The band gap of RbBrO3 (R3m) as a function of biaxial strain in the (0001) plane

We look for the biaxial strain in the (0001) plane that brings the band gap of RbBrO3 (R3m) to 4.190 eV, to within 0.005 eV, calculating with r2SCAN in GPAW. The settings available for the runs were -1, -0.5, 0, +0.5 and +1 %, and no others.

At 0 %, the first calculation gives 4.136 eV. This is too low, but a single point does not show the direction, so we make a second run at −1 %. The result is 4.087 eV. A straight line through the last two runs reaches the target at about +1.10 %. The nearest available setting is +1 %, which gives 4.192 eV. With this result inside the tolerance, we can stop the search.